At what pressure does the volume per atom of Pb4TeSeS2 (Pmm2) reach 27.489 Å³, within 0.100 Å³? We answer this with rev-vdW-DF2 calculations in VASP 6.6.1. We can carry out calculations at 0, 1, 2 and 4 GPa, and at no other settings.

We started at 0 GPa, which gives 28.926 Å³. Because pressure lowers the volume per atom, a result that is too high calls for a move towards 1 GPa. That run gives 28.120 Å³. From the last two runs, a linear estimate gives roughly 1.8 GPa. The run at 2 GPa, the closest available, yields 27.468 Å³. That is within the tolerance of the target, so the search stops here.

All runs are collected in the following table, in the order in which they were performed.

| pressure (GPa) | volume per atom (Å³) |
|---|---|
| 0 | 28.926 |
| 1 | 28.120 |
| 2 | 27.468 |